A target Debye temperature among crystals of space group P2_1

Target: a Debye temperature of 306 K, within 10 K, among 12 crystals of space group P2_1. Each candidate is calculated in turn using MACE-MPA-0 in MACE. The candidates are listed below with their mean atomic mass, which is already known.

| candidate | mean atomic mass (u) |
|---|---|
| GaOs2P | 120.3 |
| SiAsPO7 | 24.6 |
| Al2CoNi | 42.9 |
| SiGeS4 | 38.2 |
| Ru2SiGe | 75.7 |
| Al2CoPt | 77.0 |
| Na5InSe2S2 | 45.2 |
| SiGe4Sn | 72.9 |
| HfNbNO3 | 55.6 |
| TiNbNO3 | 33.8 |
| CoRuSiGe | 65.2 |
| ZrNbNO3 | 41.0 |

Earlier results for crystals of space group P2_1 show that those with a higher mean atomic mass mostly have a lower Debye temperature, which guides the choice.

First comes TiNbNO3. Its Debye temperature is 562 K. Too high, so the search moves to a higher mean atomic mass and takes Al2CoPt, with 77.0 u. The result is 416 K. The straight line through the two latest results meets the target at a mean atomic mass near 109.5 u. The next candidate, GaOs2P (120.3 u), returns 302 K. Close enough to 306 K, so this crystal is the one looked for.